Using WC in GPAW, I calculate the effective electron mass of 9 crystals of space group I-4m2 one at a time until one gives 0.362 mₑ within 0.010 mₑ. All structures come from an earlier relaxation with PBEsol. The band gap of each candidate is known from earlier calculations and is listed below.

| candidate | band gap (eV) |
|---|---|
| GaIn2P3 | 0.8 |
| ZnCd2Te2Se | 0.6 |
| BeCd2Te2Se | 0.9 |
| Al2GaP2N | 0.4 |
| Ga2InAs2P | 0.4 |
| Al2GaSbP2 | 0.9 |
| Cu2AgI3 | 1.0 |
| BaSrCu4O4 | 1.6 |
| GeSnO4 | 1.2 |

Earlier results for crystals of space group I-4m2 show that those with a larger band gap mostly have a larger effective electron mass. I used this to choose among the candidates. Al2GaP2N comes first, and its effective electron mass is 0.120 mₑ. That is too low, so I take a crystal with a larger band gap next: GeSnO4, with 1.2 eV. It gives 0.225 mₑ. The result is too low. I move to a larger band gap and try BaSrCu4O4 (1.6 eV), which gives 0.359 mₑ. With this result, the search is complete. This is the crystal I was after.